Our candidates are 12 crystals of space group C2/m. The goal is a volume per atom of 12.5 Å³, within 0.2 Å³. Each calculation uses SevenNet-l3i5 in SevenNet 0.13.0 and covers one crystal. Here is the mean atomic mass of each candidate. These values are already known.

| candidate | mean atomic mass (u) |
|---|---|
| In2Si2O7 | 36.16 |
| Sc4AlInN6 | 33.81 |
| SrAl2Ga2 | 56.21 |
| MgSb2O6 | 40.42 |
| CdSnO3 | 55.82 |
| LiFeS2O8 | 21.24 |
| BaBiO3 | 78.86 |
| KCr2FeO8 | 27.24 |
| GeO2 | 34.88 |
| Lu2Sn2O7 | 63.58 |
| Li2C3 | 9.98 |
| Mn3As2 | 62.93 |

To choose, we use what earlier results show for crystals of space group C2/m. Those with a higher mean atomic mass mostly have a larger volume per atom as well. First candidate: Mn3As2. Its volume per atom is 14.1 Å³. The result is too high. We move to a lower mean atomic mass and take CdSnO3 (55.82 u). It gives 14.3 Å³. For CdSnO3, the value went the wrong way. The rule of thumb did not hold here. The mean atomic mass is only part of the story, so we continue. We are above the target. So we look for a lower mean atomic mass. MgSb2O6, at 40.42 u, gives 12.9 Å³. Draw a straight line through the last two results. It reaches the target near a mean atomic mass of 36.02 u. The closest remaining candidate is In2Si2O7 (36.16 u), and it gives 12.4 Å³. The search is over after four runs: this crystal is the one we were looking for.